We searched for the biaxial strain in the (111) plane that brought the density of Ni (fcc) to 9.42 g/cm³, to within 0.01 g/cm³, using PBEsol calculations in Quantum ESPRESSO 7.5. Only a fixed set of settings was available for the simulations: -1.5, -1, -0.5 and 0 %.

A first calculation at 0 % yielded 9.39 g/cm³. With the current value too low, the search drew on a basic fact: stretching a crystal usually lowers its density. Following it, the next run was made at -1 % and gave 9.53 g/cm³.

The target was bracketed by -1 % and 0 %. A run at -0.5 %, in between, gave 9.46 g/cm³. The search ended without a match. Between -0.5 % and 0 %, adjacent in the list of settings, the result passed through 9.42 g/cm³, but neither run was close enough. The nearer result belonged to 0 %, at 9.39 g/cm³. Drawing a straight line between the two suggested the target would be reached at roughly -0.21 %.